At which strain along [0001] under uniaxial stress does the volume per atom of Sc2AlN3 (P-3m1) come to 10.29 Å³, within 0.01 Å³? Calculations with PBEsol in VASP 6.6.1 answer this. Results are available for -1.6, -0.8, 0, +0.8 and +1.6 %, and nowhere in between.

Starting at 0 % gives a value of 10.24 Å³. So far the result is too low, and stretching a crystal usually gives it more volume. This points to +0.8 % as the next setting. It gives 10.29 Å³. That result is close enough to 10.29 Å³, and the search stops after two runs.